Among 11 crystals with the half-Heusler structure that contain antimony, one with a maximum zone-centre phonon frequency without LO shift of 198 cm⁻¹ (tolerance 4 cm⁻¹) is sought. Each candidate is calculated in turn with PET-OMat-S in UPET 0.3.1.

Known volumes per atom of the candidates, from earlier calculations:

<table>
<tr><th>candidate</th><th>volume per atom (Å³)</th></tr>
<tr><td>ScNiSb</td><td>18.94</td></tr>
<tr><td>LuPtSb</td><td>23.20</td></tr>
<tr><td>MnPdSb</td><td>20.05</td></tr>
<tr><td>MgInSb</td><td>29.80</td></tr>
<tr><td>MnNiSb</td><td>17.24</td></tr>
<tr><td>MnCuSb</td><td>18.97</td></tr>
<tr><td>ZnNiSb</td><td>17.50</td></tr>
<tr><td>SrCuSb</td><td>26.21</td></tr>
<tr><td>VOsSb</td><td>18.78</td></tr>
<tr><td>MgAgSb</td><td>23.46</td></tr>
<tr><td>TaFeSb</td><td>17.58</td></tr>
</table>

In earlier results for crystals with the half-Heusler structure that contain antimony, volumes per atom and maximum zone-centre phonon frequencies without LO shift mostly move in opposite directions, a larger volume per atom going with a lower maximum zone-centre phonon frequency without LO shift. This guides the choice. The first run, for MnNiSb, gives 225 cm⁻¹. The result is too high. MnPdSb, with the larger volume per atom of 20.05 Å³, follows and gives 187 cm⁻¹. A straight line through the last two results puts the target at a volume per atom of about 19.24 Å³. Nearest among those left is MnCuSb (18.97 Å³), which gives 188 cm⁻¹. Too low. Next is TaFeSb, whose volume per atom is smaller (17.58 Å³). Result: 261 cm⁻¹. The last two results, joined by a straight line, point to a volume per atom near 18.78 Å³. VOsSb, at 18.78 Å³, comes nearest and gives 196 cm⁻¹. The result meets 198 cm⁻¹ within the tolerance, and this crystal is the one looked for.